The task is to find the share of W replaced by Mo at which ReW3 (Pm-3n) has a lattice parameter a of 4.966 Å, to within 0.002 Å, using calculations with PBEsol in VASP. You are limited to the settings 0, 33.3, 83.3 and 100 %, and no runs can be made at values in between.

The first calculation, at 83.3 %, yields 4.971 Å. The value lies above the target. Since one run does not show the direction, we try 33.3 % next, which gives 4.987 Å.

The linear estimate based on the last two runs is about 99 %. Since 100 % is the nearest setting we have, we run there and find 4.966 Å. Since the value now falls within the tolerance, no further runs are needed, and the search finishes after three runs.